At which share of Mg replaced by Ba does the mean nearest-neighbour distance of MgS (rock salt) reach 2.7184 Å, within 0.0500 Å? This is determined by calculations with PBE in Quantum ESPRESSO. No settings other than 0, 25, 50, 75 and 100 % can be run.

At 100 %, 3.2192 Å is obtained. The first run was made at an end of the available range and gave a value that was too high, so only settings on one side remain. 75 % was run next and gave 3.1257 Å. Not far enough yet. The next run is at 50 %: 2.9963 Å.

Right direction, too short a step. A run further on, at 25 %, gives 2.8479 Å. The linear estimate is about 3 %. Nearest setting: 0 %. Result: 2.6141 Å. No available setting reaches 2.7184 Å within the tolerance. The target falls between the results at 0 % and 25 %, two neighbouring settings. Of these, 0 % is closer, with 2.6141 Å. A linear estimate between the two results places the target at about 11 %.